We look for the biaxial strain in the (001) plane that gives WMoSi2Ge2 (Cm) a density of 9.733 g/cm³, to within 0.030 g/cm³. Each run is a PBEsol calculation in GPAW. The choice of settings is fixed. Calculations can be done at -2, -1, 0, +1 and +2 %, and at no other values.

First try: 0 %. This gives 9.430 g/cm³.

Our value is too low. Because stretching a crystal usually lowers its density, the search moves toward −2 %. That run gives 9.746 g/cm³.

Close enough. The target of 9.733 g/cm³ is reached, and the search ends after two runs.